Which of these 9 crystals of space group F-43m comes to a degree of spin polarisation near the Fermi level of 8.53 %, within 2.00 %? Each is calculated in turn with r2SCAN+rVV10 using VASP. All structures were taken after a relaxation with PBEsol. For every candidate, the mean atomic mass is known in advance:

\begin{tabular}{lr}
\hline
candidate & mean atomic mass (u) \\
\hline
LuYFe4 & 81.21 \\
MnAgPtPb & 141.27 \\
LaLuFe4 & 89.54 \\
TaCoW2 & 151.89 \\
MnAgPtSn & 119.15 \\
MnAgPtGe & 107.63 \\
CoNiCuSn & 74.97 \\
MnAlAgPt & 96.22 \\
MnGaAgPt & 106.90 \\
\hline
\end{tabular}

Earlier results for crystals of space group F-43m show that those with a higher mean atomic mass mostly have a lower degree of spin polarisation near the Fermi level. This guides the choice among the candidates.

1. First comes MnGaAgPt, whose degree of spin polarisation near the Fermi level is 15.13 %.
2. To lower the result, we choose MnAgPtSn, whose mean atomic mass of 119.15 u is higher. The calculation gives 9.21 %.

With a value this close to the target of 8.53 %, this crystal is the answer, found after two runs.